To establish the biaxial strain in the (001) plane that gives ZrHfO4 (I4_1/a) an in-plane stress of -3.076 GPa, within 0.600 GPa, a series of PBEsol calculations is run in SIESTA. Calculations are available only at -1, -0.5, +0.5 and +1 %.

At +0.5 %, the starting point, the calculation gives 2.917 GPa.

So far the result is too high. It is known that more stretching needs more tensile stress. The search therefore moves to -1 %, and the result there is -6.034 GPa.

On a linear estimate from the last two points, the target would be met at about -0.50 %. A run at -0.5 %, the nearest setting available, gives -2.966 GPa.

This is within the tolerance of the target, and the search ends here.